Among 10 crystals of space group P-6m2, one with a Fermi velocity of 3.9 ×10⁵ m/s is sought. The tolerance is 0.1 ×10⁵ m/s. Candidates are calculated one after the other with PBEsol in ABINIT 10.8.3.

For all candidates, the mean atomic mass is known in advance. The values follow.

| candidate | mean atomic mass (u) |
|---|---|
| HfVN2 | 64.4 |
| RhMo3 | 97.7 |
| AgAu2Sn | 155.1 |
| TaVC2 | 64.0 |
| VRuN2 | 45.0 |
| Mo2GeC | 69.1 |
| TaNbP2 | 84.0 |
| VWN2 | 65.7 |
| BaAlSi | 64.1 |
| NbRuN2 | 55.5 |

Earlier results cover crystals of space group P-6m2. In them, a higher Fermi velocity usually accompanies a higher mean atomic mass. That trend guides which candidate comes next. The first candidate is TaVC2. Its Fermi velocity comes out at 2.8 ×10⁵ m/s. The result is too low. Next comes TaNbP2, with a higher mean atomic mass of 84.0 u. Its value is 3.5 ×10⁵ m/s. The last two results suggest, on a straight line, a mean atomic mass of about 95.4 u. The nearest candidate still open is RhMo3 (97.7 u). Its result is 3.9 ×10⁵ m/s. This crystal is the one sought. The search ends.